Here the task is to tune the share of Si replaced by Ge until the formation energy of TiCoSi (P-62m) is −0.726 eV/atom, within 0.010 eV/atom. The runs are done with PBE in VASP. In this exercise, calculations are limited to 0, 33.3, 66.7 and 100 %.

We start at 100 % and get −0.594 eV/atom. With 33.3 %, the next run gives −0.731 eV/atom. This is the only direction left, because the first run used the last setting at one end of the range and its value was too high.

That is close enough to the target of −0.726 eV/atom, and we stop after two runs. By interpolation, the setting for exactly −0.726 eV/atom is about 35.7 %.